Screening films with (101) faces for electron affinity

Calculations with HSEsol in VASP 6.6.1 determine the electron affinity of 9 films with (101) faces, one at a time, until one comes to 2.25 eV, within 0.04 eV. Before these calculations, all structures had been relaxed with PBEsol. The table lists the band gap of each candidate from earlier calculations.

| candidate | crystal structure | film | band gap (eV) |
|---|---|---|---|
| RbInTe2(101) | – | 8 Å, Rb at the surface | 2.080 |
| InTe(101) | I4/mcm | 8.1 Å | 0.605 |
| RbIn3Au2Te6(101) | – | 8 Å, Au at the surface | 1.846 |
| Sc2BiSeBrO3(101) | – | 7 Å, Se at the surface | 3.478 |
| Cs2RbIn3Te6(101) | – | 8 Å, Cs at the surface | 2.035 |
| BiSbTeO2(101) | – | 8 Å, Sb at the surface | 1.432 |
| Sc2BiSBrO3(101) | – | 7 Å, S at the surface | 3.904 |
| RbK2In3Te6(101) | – | 8 Å, K at the surface | 2.095 |
| Sc2BiBrO4(101) | P4/mmm | 7.2 Å | 3.901 |

The choice among films with (101) faces is guided by earlier results. Within films with (101) faces, a larger band gap mostly comes with a smaller electron affinity.

1. The first candidate is RbInTe2(101), with an electron affinity of 3.08 eV.
2. This is too high, so a crystal with a larger band gap is next: Sc2BiBrO4(101), at 3.901 eV. It gives 2.22 eV.

This is the crystal that was looked for, and the search ends.